Screening crystals of space group R3 that contain hydrogen for a target volume per atom

Task: find which of 10 crystals of space group R3 that contain hydrogen has a volume per atom of 19.385 Å³, within 0.400 Å³. Volume per atom calculated one candidate at a time with r2SCAN in the unnamed code. Known mean atomic mass for all candidates:

\begin{tabular}{lr}
\hline
candidate & mean atomic mass (u) \\
\hline
LiTa2HO6 & 46.6 \\
LiNb2HO6 & 29.0 \\
Sr2CaGa3Sn3H3 & 65.3 \\
SrCa2Ga3Ge3H3 & 49.8 \\
Sr2Al3Ge3PbH3 & 57.0 \\
Sr2CaGa3Ge3H3 & 53.8 \\
Sr2CaGa3Si3H3 & 42.6 \\
LiNbSbHO6 & 31.9 \\
LiV2HO6 & 20.6 \\
SrAl3Ge3Pb2H3 & 67.0 \\
\hline
\end{tabular}

Guide for the search: in earlier results for crystals of space group R3 that contain hydrogen, volume per atom mostly rises with mean atomic mass, a higher mean atomic mass going with a larger volume per atom.

Run 1, Sr2CaGa3Si3H3: volume per atom 18.182 Å³. This is too low, so the next candidate has a higher mean atomic mass: LiTa2HO6, with 46.6 u. It gives 9.616 Å³. Away from the target with LiTa2HO6, contrary to what mean atomic mass suggested. Continuing the search. To bring the result up, SrAl3Ge3Pb2H3 is calculated next, with a higher mean atomic mass of 67.0 u. It gives 19.647 Å³. This is the crystal sought. Search closed.